# Finding the pressure at which RhO2 (rutile) attains a chosen lattice parameter c

This section concerns the pressure needed for the lattice parameter c of RhO2 (rutile) to reach 3.084 Å, within a tolerance of 0.001 Å. I ran PBEsol calculations in SIESTA at successive settings. Calculations can be carried out only at the following settings: 0, 1.5, 3 and 6 GPa.

I started the search at 1.5 GPa, which gave 3.087 Å. It is known that pressure usually shortens the lattice parameters. As my value so far was too high, I moved to 3 GPa, where the calculation gave 3.084 Å. The result agrees with the target within the tolerance, and the search was complete after two runs.